**A worked example: isotropic strain and the shortest interatomic distance of Te (P3_121)**

Our question: at what isotropic strain does the shortest interatomic distance of Te (P3_121) reach 2.917 Å, within 0.002 Å? We answer it with PBE calculations in the unnamed code. The answer must come from the settings we can actually run. Those are -3.81, 0, +2.5, +2.82 and +3 %, and only those.

First try: +3 %. This gives 2.873 Å. We started at the extreme setting. The value was too low. So we can only move in one direction, and +2.5 % comes next. It gives 2.876 Å. A linear estimate from the last two runs puts the target near -4.33 %. We take the closest setting we have, -3.81 %. The result is 2.917 Å. This is within the tolerance, and the search ends. In total we made three runs.